### Finding a crystal with a given maximum zone-centre phonon frequency without LO shift among crystals of space group Cm

Task: among 15 crystals of space group Cm, find one with a maximum zone-centre phonon frequency without LO shift of 325 cm⁻¹, within 20 cm⁻¹. Each candidate is calculated in turn with PET-MAD-S 1.6 in UPET 0.3.1.

The bulk modulus of every candidate is known from earlier calculations. Here they are.

```
candidate,bulk modulus (GPa)
ZrWN,241.7
Si7Ge4Sn,76.1
AlGa2P2N,101.0
Ga7AsP6,75.6
WMoP3N,160.8
Sc3GaP4,71.9
Al7AsP6,78.0
Mg6Te5Se,37.3
Al3Ga2InSb6,48.4
In7AsP6,63.4
Y3Sc2GaN6,160.4
YSc2AlN4,172.5
Au4Pb2SbP3,65.5
Y5GaN6,121.7
Si2Ge2SnC,92.1
```

The rule for crystals of space group Cm is simple. A higher bulk modulus mostly comes with a higher maximum zone-centre phonon frequency without LO shift. So bulk modulus guides the search.

The calculation for Mg6Te5Se comes first. It gives a maximum zone-centre phonon frequency without LO shift of 289 cm⁻¹.

Too low. Next is In7AsP6, whose bulk modulus is higher (63.4 GPa). The result is 329 cm⁻¹.

This is the crystal we were looking for.